Candidates among crystals of space group P3m1 for a chosen minimum direct gap

Which of 9 crystals of space group P3m1 has a minimum direct gap of 1.0 eV, to within 0.1 eV? Each candidate is calculated in turn with revPBE in SIESTA. Before these calculations, the structures had been relaxed using PBEsol.

For each candidate, the mean atomic mass is known in advance:

| candidate | mean atomic mass (u) |
|---|---|
| YScGaN3 | 40.93 |
| YScInN3 | 48.45 |
| KLaZnH6 | 27.72 |
| GaAlN2 | 31.18 |
| Cd3TeSeS | 95.98 |
| LuYO3 | 62.37 |
| Zn2Be2Te2SeS | 64.38 |
| Zn2Cd2Te2SeS | 90.23 |
| GaAl3N4 | 25.84 |

Among crystals of space group P3m1, a higher mean atomic mass has mostly gone with a smaller minimum direct gap in earlier results. The search uses this to pick the next candidate.

The first calculation, for KLaZnH6, gives a minimum direct gap of 1.9 eV.

The result exceeds the target, so a crystal with a higher mean atomic mass is needed. YScInN3, with 48.45 u, gives 2.1 eV.

The result for YScInN3 moved away from the target, against the rule of thumb, so the mean atomic mass is not all that counts. As the result is too high, the search moves to a higher mean atomic mass, choosing Zn2Be2Te2SeS (64.38 u). This gives 1.4 eV.

Since this lies above the target, the next candidate is Zn2Cd2Te2SeS, with a higher mean atomic mass of 90.23 u. It gives 1.0 eV.

That matches the target of 1.0 eV, and the search stops after four runs.